Which pressure brings the minimum direct gap of AlN (rock salt) to 7.273 eV? We accept anything within 0.020 eV. To find out, we run G0W0@PBE in ABINIT 10.8.3. The atoms were not relaxed in these runs. That step had been done before, with PBEsol. Nothing between the listed points is computed. The available settings are 0, 1.5, 3 and 6 GPa.

First try: 0 GPa. That gives 7.176 eV. At the extreme setting used first, the computed value is too low. The remaining settings lie on a single side, and 3 GPa is taken next. It gives 7.358 eV. From a straight line through the last two runs, the target sits at roughly 1.6 GPa. Running at 1.5 GPa, the closest option, gives 7.268 eV. That result falls inside the tolerance. The search ends here, with three runs in total.